For ZrHf2NbO8 (Pmm2), we look for the strain along [100] under uniaxial stress at which the uniaxial stress comes to −1.88 GPa within 0.40 GPa. All runs use PBE and are done in VASP 6.6.1. Runs can be done at -1.5, -0.75, +0.75 and +1.5 %, but not at any setting in between or beyond.

The first run, at +1.5 %, gives 3.45 GPa. So far the value is too high. Since more stretching needs more tensile stress, the next setting to try is −0.75 %, which gives −1.81 GPa. That is close enough to the target of −1.88 GPa, so the search ends after two runs.